**Finding the pressure at which KLaS2 (R-3m) reaches a wanted basal-plane lattice thermal conductivity at 300 K**

At which pressure does the basal-plane lattice thermal conductivity at 300 K of KLaS2 (R-3m) reach 5.7 W/(m K), within 0.2 W/(m K)? We answer this with PBEsol calculations in VASP. Runs can be performed at 0, 1.5, 3 and 4.5 GPa, but not at any intermediate setting.

We start at 0 GPa, which gives 4.5 W/(m K). The first run used an end setting of the range and gave a value that is too low, so only settings on one side remain. We therefore continue with 3 GPa, which gives 6.8 W/(m K). The last two runs suggest, on a straight line, a setting of about 1.6 GPa. We use 1.5 GPa and get 5.7 W/(m K). That result meets the target of 5.7 W/(m K) within the tolerance, and we stop after three runs.